**Which of the crystals of four elements reaches a given mean nearest-neighbour distance**

Among 13 crystals of four elements, we look for one with a mean nearest-neighbour distance of 2.764 Å within 0.030 Å, calculating the mean nearest-neighbour distance with vdW-DF-C09 in SIESTA for one candidate at a time.

Each candidate comes with a known mean atomic mass, collected in the table below.

| candidate | structure | mean atomic mass (u) |
|---|---|---|
| Ba2CaMoO6 | I4/m | 51 |
| Ba2SrTi3O9 | Cm | 43 |
| Li2TaNbO6 | R-3 | 38 |
| K2TaNbO6 | P4mm | 45 |
| GaSb3Te2S4 | Cm | 82 |
| InBSbN | R3m | 65 |
| GaSbTeSe2 | C2/m | 95 |
| Nb3AlPtMo3 | Pmm2 | 99 |
| ReWSe2S2 | P3m1 | 99 |
| NaScTi2O6 | P4/mmm | 26 |
| AlGaIn2Sb4 | Amm2 | 102 |
| InSi2SbO8 | I-4m2 | 35 |
| LiIn2AgTe4 | I-4 | 107 |

For crystals of four elements, earlier results link a higher mean atomic mass to a mostly larger mean nearest-neighbour distance, and the search relies on this link.

1. The first candidate is GaSb3Te2S4, and its mean nearest-neighbour distance comes out as 2.643 Å.
2. This is too low, so we turn to a crystal with a higher mean atomic mass: GaSbTeSe2, with 95 u, which gives 2.740 Å.

The result for GaSbTeSe2, 2.740 Å, satisfies the target of 2.764 Å, so the search stops after two runs.